One of 13 crystals that contain caesium is to be identified whose formation energy comes to -1.538 eV/atom, within 0.020 eV/atom. The candidates are calculated in turn with rSCAN in VASP 6.6.1.

Earlier calculations provide the volume per atom for all candidates. These values are collected below.

```
candidate           structure  volume per atom (Å³)
CsSnBr3      cubic perovskite                 39.84
CsSr2AsI2               P-6m2                 41.30
CsNaTe                 P4/nmm                 40.71
Cs2SnCl6                Fm-3m                 31.58
CsSnI3       cubic perovskite                 48.90
CsPbBrCl2              P4/mmm                 37.95
CsSnI2Br               P4/mmm                 45.81
Cs2SnBr3Cl3              Fmm2                 34.26
Cs2CO3               P6_3/mcm                 20.39
CsSnIBr2               P4/mmm                 42.84
CsTlCl3                 Fm-3m                 34.69
Cs2SnBr6                Fm-3m                 36.61
Cs2Na2TeS                P4mm                 35.19
```

For crystals that contain caesium, previous calculations indicate that the formation energy is mostly higher where the volume per atom is larger. The candidates are selected on this basis. The first candidate is CsSnBr3, whose formation energy comes out as -1.432 eV/atom. The value lies above the target. Choosing a smaller volume per atom, the next candidate is Cs2SnBr6 at 36.61 Å³, giving -1.544 eV/atom. Since this crystal matches the target of -1.538 eV/atom, the search concludes with it.